I looked among 12 crystals that contain silicon for a transverse speed of sound of 2.03 km/s, within 0.10 km/s. The transverse speed of sound was calculated for one candidate after another, with PET-OMat-S in UPET 0.3.1.

The table below gives the known mean atomic mass of every candidate.

```
candidate     structure  mean atomic mass (u)
SiC           rock salt                 20.05
NbSi2            P6_422                 49.69
Si2SnC             Fmm2                 46.72
CrFe4SiB2        I4/mcm                 40.64
VMoSi4             Cmme                 43.21
Pd2Si      antifluorite                 80.31
TiFe6Si6         P6/mmm                 42.42
PdRuSi4            R-3m                 53.30
Si2GeSnC2          Imm2                 45.26
Ni3IrSi4             Pm                 60.08
SiGe4Sn            P3m1                 72.89
Si7Ge3            I-4m2                 41.45
```

I relied on a trend seen in earlier results for crystals that contain silicon: where the mean atomic mass is higher, the transverse speed of sound mostly falls.

My first calculation was for Si2SnC. The result is 3.55 km/s. The result lies above the target, so the next candidate was Ni3IrSi4, with a higher mean atomic mass of 60.08 u. Its result is 3.09 km/s. Too high, so I looked for a higher mean atomic mass and took SiGe4Sn (72.89 u). The result is 2.74 km/s. Since the result is too high, the next candidate has a higher mean atomic mass. I chose Pd2Si (80.31 u), which gives 2.03 km/s. This crystal meets the target of 2.03 km/s, and I ended the search here.